## Finding the biaxial strain in the (11-20) plane that gives MoS2 (P6_3/mmc) the wanted maximum zone-centre phonon frequency without LO shift

For MoS2 (P6_3/mmc), we search for the biaxial strain in the (11-20) plane that gives a maximum zone-centre phonon frequency without LO shift of 464.64 cm⁻¹, with a tolerance of 0.40 cm⁻¹. The calculations use PBE+D3(BJ) in GPAW. The available settings are -1, 0, +1 and +2 %. Nothing in between can be computed.

Starting at −1 %, we obtain 473.20 cm⁻¹. The first run, at the outermost setting, gave a value that is too high. With that, the search can only move in one direction. Next comes +1 %, with a result of 467.56 cm⁻¹. A linear estimate from the last two runs points to about +2.0 %. We take +2 %, the closest available setting, and get 464.51 cm⁻¹. That is close enough to 464.64 cm⁻¹, and the search ends after three runs.